The task is to find, among 12 crystals of space group P4/mmm that contain tungsten, a crystal with a density of states near the Fermi level of 1.16 states/eV per atom within 0.03 states/eV per atom. We calculate one candidate after another with PBE, using GPAW. We first relax all structures with PBEsol and then carry out the calculations on them.

Before the search, we collect the known mean atomic mass of every candidate in a table.

```
candidate   mean atomic mass (u)
TiRu2W                     108.5
CoCuW2                     122.5
WSeO6                       44.9
TaCo6W                      89.8
WSiGe                       94.9
WTeS6                       63.0
WMo3                       117.9
MnCo2Ni2W5                 120.9
NiWSi2                      74.7
ZnAlW2                     115.0
CoWSi4                      59.2
NbWC2                       75.2
```

Earlier results show a trend for crystals of space group P4/mmm that contain tungsten. When their mean atomic mass is higher, their density of states near the Fermi level is mostly higher as well, so I let this guide the choice. Our first calculation treats CoWSi4 and gives a density of states near the Fermi level of 0.28 states/eV per atom. To raise the result, we look for a crystal with a higher mean atomic mass. MnCo2Ni2W5, at 120.9 u, gives 1.15 states/eV per atom. The result falls within the tolerance, so this is the crystal the search is after.